Among 14 crystals of space group C2, we look for one with a band gap of 2.618 eV, within 0.200 eV. Each candidate is calculated in turn, using PBE in GPAW.

The mean nearest-neighbour distance of each candidate is known from earlier calculations and is listed below.

| candidate | mean nearest-neighbour distance (Å) |
|---|---|
| ZnAl2P2I2 | 2.4387 |
| CdGe2SnO7 | 1.8454 |
| CoCu2SnSe4 | 2.4286 |
| Ta3WSi2 | 2.5790 |
| Al3InB2As4P2 | 2.2930 |
| Si2TeS3 | 2.2251 |
| HfSiO4 | 1.7158 |
| Si3SnO8 | 1.6657 |
| SiGeSn2S8 | 2.2328 |
| Al2Ag2TeSe3 | 2.5182 |
| Zr3Hf3Si2O16 | 1.8964 |
| SrZrAl6O12 | 1.8145 |
| Ge2SnO6 | 1.7993 |
| RbTlBi2O4 | 2.2757 |

Earlier results for crystals of space group C2 show that those with a larger mean nearest-neighbour distance mostly have a smaller band gap. This guides the choice of the next candidate.

We start with Si3SnO8, whose band gap comes out as 3.464 eV.

The result lies above the target. We therefore move to CdGe2SnO7, with a larger mean nearest-neighbour distance of 1.8454 Å, and obtain 1.678 eV.

A straight line through the last two results puts the target at a mean nearest-neighbour distance of about 1.7508 Å. Of the candidates left, HfSiO4 comes nearest (1.7158 Å), and it gives 4.537 eV.

The linear estimate from the last two results places the target near a mean nearest-neighbour distance of 1.8028 Å. The closest remaining candidate is Ge2SnO6, at 1.7993 Å, which yields 2.505 eV.

With 2.505 eV, Ge2SnO6 meets the target of 2.618 eV, after four runs.